Question: which of 9 crystals of three elements has a density of 3.38 g/cm³, within 0.30 g/cm³? Density was calculated one candidate at a time with PBEsol in VASP.

The table lists the candidates and their mean atomic mass, which is known in advance.

| candidate | mean atomic mass (u) |
|---|---|
| LaNiSi (I4_1md) | 75.23 |
| RbCdSb (P4/nmm) | 106.55 |
| ScAl2N3 (P6_3mc) | 23.49 |
| VMoN2 (Pmma) | 43.73 |
| Fe3Co2Ni7 (Pmm2) | 58.02 |
| Fe2As2O7 (C2/m) | 33.96 |
| InAlN2 (C2/m) | 42.45 |
| TiW2N3 (P-6m2) | 76.26 |
| CaAgPt4 (Cmmm) | 154.71 |

Previous results for crystals of three elements say that a higher mean atomic mass mostly means a higher density, at least within this group. The search relies on that.

InAlN2 first: 6.69 g/cm³. Since the value is too high, a lower mean atomic mass is needed. ScAl2N3, with 23.49 u, gives 3.34 g/cm³. This crystal meets the target within the tolerance. Total: two runs.